I am looking for a crystal among 11 crystals that contain rhenium whose mean nearest-neighbour distance is 2.426 Å, within 0.010 Å. Each candidate is calculated in turn with rev-vdW-DF2 in Quantum ESPRESSO. The following table gives the known mean atomic mass for every candidate.

```
candidate	structure	mean atomic mass (u)
ReWMo2S8	Pmm2	68.20
ReW2MoSe8	Pmm2	106.80
ReMoTe4	C2/m	132.09
ReWTe3Se	P3m1	138.64
ReMoTe4	Cm	132.09
ReTe2	P6_3/mmc	147.14
ReTeSe	P-6m2	130.93
Re3WTe7S	Pm	138.98
ReWS4	P-6m2	83.05
PtReSe4	P2/m	116.20
Re2Te2SeS	P3m1	123.11
```

For crystals that contain rhenium, those whose mean atomic mass is higher have mostly had a mean nearest-neighbour distance that is larger as well, according to earlier results. That guides which candidate comes next.

First candidate: Re2Te2SeS, with a mean nearest-neighbour distance of 2.577 Å. That is too high, so the next candidate should have a lower mean atomic mass: ReWS4, with 83.05 u. It gives 2.409 Å. The value falls short, so I move to ReW2MoSe8, where the mean atomic mass is higher (106.80 u). It gives 2.530 Å. Summary after three runs: the search found no crystal. With 2.426 Å as the target, the search rule and the results in hand place the wanted mean atomic mass between 83.05 u and 106.80 u, and no remaining candidate has a value there. The closest result was 2.409 Å, for ReWS4.